Using PBEsol in the unnamed code, we search for the pressure at which the band gap of SiO2 (P3_221) equals 5.714 eV, give or take 0.020 eV. Since calculations could be done at 0, 1.5, 3 and 6 GPa only, the question must be answered among these values.

We begin at 1.5 GPa and obtain 5.826 eV. The value is above the target. With only one point we cannot tell the direction, so we try 0 GPa as well, which gives 5.720 eV. The result is therefore acceptable and no further runs are needed.